### Adjusting isotropic strain to reach a specified band gap in SiC (zinc blende)

At which isotropic strain does the band gap of SiC (zinc blende) reach 1.51 eV, within 0.01 eV? Calculations with PBE in the unnamed code are used to find it. Only the settings -4.37, -1.24, 0 and +5.41 % are available for runs.

At -4.37 %, the result is 1.24 eV. The value from the first run, taken at a range limit, is under the target. The search continues on the one open side with 0 %, which gives 1.37 eV. From the last two runs, a linear estimate gives roughly +4.7 %. The closest setting that can be used is +5.41 %. It yields 1.50 eV. That meets the target of 1.51 eV. Search complete.

The table lists every run above in the order of execution.

| strain (%) | band gap (eV) |
|---|---|
| -4.37 | 1.24 |
| 0 | 1.37 |
| 5.41 | 1.50 |